The aim is to find, among 8 crystals of space group P-3m1, one with a volume per atom of 18.6 Å³ ± 0.3 Å³. Candidates are calculated one by one with PBE+D3(BJ) in VASP 6.6.1.

We already have the mean atomic mass for every candidate, as follows.

```
candidate  mean atomic mass (u)
ZrHSe2                    62.54
CaMn2P2                   42.38
Se                        78.97
Ta3N4                     85.55
MgBe2S4                   24.37
ZnW2Br4                  107.53
TiP2O2                    28.36
Ta4S4Br                  103.55
```

The choice is guided by earlier results for crystals of space group P-3m1. In these, the volume per atom is mostly larger where the mean atomic mass is higher.

1. We start with MgBe2S4, which gives 15.5 Å³.
2. The value is below the target, so we pick a higher mean atomic mass. CaMn2P2 has 42.38 u and gives 16.2 Å³.
3. The linear estimate for the mean atomic mass is about 104.13 u. Ta4S4Br comes closest among the remaining candidates, at 103.55 u. Result: 18.5 Å³.

That is within the tolerance, so this crystal is the one sought. The search took three runs.